Searching among crystals that contain scandium for a chosen mean nearest-neighbour distance

The question here is which of 11 crystals that contain scandium has a mean nearest-neighbour distance of 2.8655 Å, within 0.0300 Å. The mean nearest-neighbour distance is calculated with PBE in CP2K, one candidate at a time.

The mean atomic mass of each candidate is already known and is listed below.

| candidate | structure | mean atomic mass (u) |
|---|---|---|
| ScAgO2 | R-3m | 46 |
| ScNb3 | P2/m | 81 |
| Sc2AlInN4 | R-3m | 36 |
| YSc4Al3N8 | Pm | 29 |
| Sc2In | P6_3/mmc | 68 |
| CaSc2Ge2 | P4mm | 55 |
| LiScS2 | R-3m | 29 |
| LaScO3 | cubic perovskite | 46 |
| YScInN3 | I4mm | 48 |
| ScAlGaInS6 | R3 | 45 |
| YSc3InN5 | Cm | 41 |

Earlier results for crystals that contain scandium show that those with a higher mean atomic mass mostly have a larger mean nearest-neighbour distance. This guides the choice of the next candidate. A first calculation for ScAgO2 yields a mean nearest-neighbour distance of 2.1125 Å. The value lies below the target, so the next candidate should have a higher mean atomic mass. We choose ScNb3 (81 u) and obtain 2.8512 Å. It matches the target of 2.8655 Å, and the search stops with this crystal.